**Finding the pressure that gives Sr2ZrPbO6 (Fm-3m) a chosen minimum direct gap**

The minimum direct gap of Sr2ZrPbO6 (Fm-3m) is to be brought to 2.888 eV, within 0.020 eV, by choosing the pressure. LDA calculations in GPAW are used. The crystal structures had been relaxed with r2SCAN before these calculations. The possible settings are 0, 2.5, 5 and 7.5 GPa. Values between them were not calculated.

The search starts at 7.5 GPa. This gives 3.204 eV. A result that is too high at an extreme setting leaves settings on one side only. The search therefore continued with 2.5 GPa. This run gave 2.881 eV. The result lies within the tolerance. No further runs were needed.